This search seeks the pressure for which the lattice parameter b of Hf2SiC (Pmmn) equals 5.076 Å within 0.007 Å. All runs are PBE calculations in the unnamed code. Only the settings 0, 3, 6 and 12 GPa are available for calculation.

Run 1 is at 0 GPa and gives 5.119 Å. The search has so far given a value that is too high. We used the fact that pressure usually shortens the lattice parameters to choose the next setting. That setting is 3 GPa. The result is 5.080 Å. This result matches the target of 5.076 Å within the tolerance. The search ends here, after two runs.